# Finding the biaxial strain in the (0001) plane at which In2Se3 (R-3c) reaches a wanted mean nearest-neighbour distance

At which biaxial strain in the (0001) plane does the mean nearest-neighbour distance of In2Se3 (R-3c) reach 2.706 Å, within 0.002 Å? We answer this with PET-MAD-S 1.6 calculations in UPET 0.3.1. Runs can be performed at -1.6, -0.8, 0, +0.8 and +1.6 %, but not at any intermediate setting.

Starting at +1.6 %, we obtain 2.721 Å. Because stretching a crystal usually moves its atoms apart, a value that is too high points toward 0 %. That run gives 2.700 Å. Fitting a straight line to the last two runs gives about +0.46 %. Running at +0.8 %, the nearest setting, yields 2.710 Å. We close the search with +0.8 % as the best setting, at 2.710 Å, though it is outside the tolerance. The target of 2.706 Å lies between the results for the neighbours 0 % and +0.8 %, and a straight line between them meets it at about +0.48 %.